A search among films with (110) faces for a chosen electron affinity

Among 16 films with (110) faces, I wanted to find one with an electron affinity of 4.57 eV, allowing 0.10 eV. Rather than calculating all of them, I computed the electron affinity with PBE in GPAW 26.7.0 for one candidate after another.

From earlier calculations, the band gap of each candidate is already known. I list these values in the following table.

<table>
<tr><th>candidate</th><th>crystal structure</th><th>film</th><th>band gap (eV)</th></tr>
<tr><td>SiS2(110)</td><td>I-42d</td><td>9.5 Å</td><td>2.4</td></tr>
<tr><td>NaC(110)</td><td>I4_1/acd</td><td>9.6 Å</td><td>3.4</td></tr>
<tr><td>Al3PN2(110)</td><td>Cmc2_1</td><td>15.1 Å</td><td>2.4</td></tr>
<tr><td>AlSb(110)</td><td>zinc blende</td><td>4.4 Å</td><td>1.4</td></tr>
<tr><td>InN(110)</td><td>zinc blende</td><td>7.1 Å</td><td>0.6</td></tr>
<tr><td>ZrTiO4(110)</td><td>Pmc2_1</td><td>10.8 Å</td><td>3.1</td></tr>
<tr><td>Cs2ScInF6(110)</td><td>Fm-3m</td><td>10.0 Å</td><td>3.0</td></tr>
<tr><td>ZnSnSb2(110)</td><td>I-42d</td><td>4.5 Å</td><td>0.5</td></tr>
<tr><td>KNaGeF6(110)</td><td>F-43m</td><td>11.7 Å</td><td>5.2</td></tr>
<tr><td>GaCuTe2(110)</td><td>I-42d</td><td>4.3 Å</td><td>1.2</td></tr>
<tr><td>SiSn(110)</td><td>zinc blende</td><td>8.6 Å, H-capped</td><td>1.2</td></tr>
<tr><td>MgSnAs2(110)</td><td>I-42d</td><td>8.7 Å</td><td>0.9</td></tr>
<tr><td>Ga2AsP(110)</td><td>–</td><td>8 Å, P at the surface</td><td>1.1</td></tr>
<tr><td>HgTe(110)</td><td>zinc blende</td><td>14.1 Å</td><td>0.3</td></tr>
<tr><td>KCl(110)</td><td>rock salt</td><td>11.3 Å</td><td>4.3</td></tr>
<tr><td>CdS(110)</td><td>zinc blende</td><td>8.4 Å</td><td>1.7</td></tr>
</table>

In earlier results for films with (110) faces, the band gap and the electron affinity have mostly moved in opposite directions, a larger band gap going with a smaller electron affinity. I follow this trend in picking the next candidate.

A first calculation, for Cs2ScInF6(110), gives 2.28 eV. As the value is too low, I went on to HgTe(110), whose band gap of 0.3 eV is smaller. The calculation gives 4.54 eV. With this, I have found the crystal sought. The search took two runs.